The question is which biaxial strain in the (0001) plane gives Si2Ge (P-3m1) a maximum zone-centre phonon frequency without LO shift of 495.39 cm⁻¹, allowing a deviation of 0.90 cm⁻¹. I answer it with GPAW, at the r2SCAN level. Only the settings -2, -1, 0, +1 and +2 % are open to calculation.

A first calculation at +2 % yields 492.16 cm⁻¹.

I began at an extreme setting, and the value came out too low. That leaves the settings on a single side, and of these I take +1 % next. The result is 494.96 cm⁻¹.

This meets the target of 495.39 cm⁻¹ within the tolerance, so no further run is needed.